**Matching a target minimum direct gap in Al4SbAsP2 (Pmm2) by varying the strain along [010] under uniaxial stress**

For Al4SbAsP2 (Pmm2), the aim is a minimum direct gap of 0.67 eV within 0.01 eV. The strain along [010] under uniaxial stress is varied, and each setting is calculated with PBEsol in Quantum ESPRESSO 7.5. The available settings for this search are -2, -1, 0, +1 and +2 %, so the answer has to be taken from these alone.

Starting at 0 %, we obtain 0.63 eV.

This is too low, and a single run does not show which way to go. A second run at +2 % gives 0.53 eV.

A straight line through the last two runs reaches the target at about -0.8 %. The nearest available setting is -1 %, which gives 0.67 eV.

Since this matches the target of 0.67 eV within the tolerance, no further runs are needed.